# Finding the biaxial strain in the (010) plane that gave ZrTiO4 (P2_12_12) a set volume per atom

Task: find the biaxial strain in the (010) plane at which the volume per atom of ZrTiO4 (P2_12_12) reached 11.452 Å³, within 0.010 Å³. Calculations were run with rigid-ion Morse in LAMMPS. We could run the calculations at -1.5, -1, -0.5 and 0 %, and at no other settings.

A first calculation at 0 % gave 11.521 Å³.

Since the value was too high and stretching a crystal usually gives it more volume, the setting was moved to -1 %. That run gave 11.383 Å³.

A straight line through the last two runs reached the target at about -0.50 %. The nearest available setting was -0.5 %, which gave 11.452 Å³.

That met the target within the tolerance. The search was closed after three runs.